Finding the pressure that gives LaAlGe (I4_1md) a target mean nearest-neighbour distance

To find the pressure at which LaAlGe (I4_1md) has a mean nearest-neighbour distance of 2.7323 Å (within 0.0009 Å), I ran a series of r2SCAN calculations in the unnamed plane-wave code. Please keep in mind that only 0, 0.5, 1 and 1.5 GPa can be computed. Intermediate settings are not accessible.

At 1 GPa, the calculation gives 2.7306 Å.
At this point the result is too low. It is known that pressure usually brings the atoms closer together, so the search moves to 0.5 GPa. This gives 2.7349 Å.
This concludes the search without success. The results for 0.5 GPa and 1 GPa lie on either side of the target of 2.7323 Å, and no setting exists between them, but both miss the tolerance. Closest is 1 GPa, which gives 2.7306 Å. Linear interpolation puts the target at approximately 0.80 GPa.